## A wanted density for BaSe (rock salt): finding the right share of Ba replaced by Pb

Here it is shown how the share of Ba replaced by Pb can be found at which the density of BaSe (rock salt) equals 7.5 g/cm³ to within 0.2 g/cm³. Each run is a calculation with LDA in Quantum ESPRESSO 7.5. Calculations can be run only at the following settings: 0, 25, 50, 75 and 100 %.

A value of 5.9 g/cm³ is found in the first run, which is made at 25 %. Here the result lies too low. To find out which way to go, a second run is needed, and it is made at 0 %. A value of 5.2 g/cm³ is obtained.

The next setting is found with a straight line through the last two runs, which meets the target at about 82 %. At 75 %, the nearest setting available, a value of 7.6 g/cm³ is obtained. The required accuracy has been reached, and the search is finished with three runs.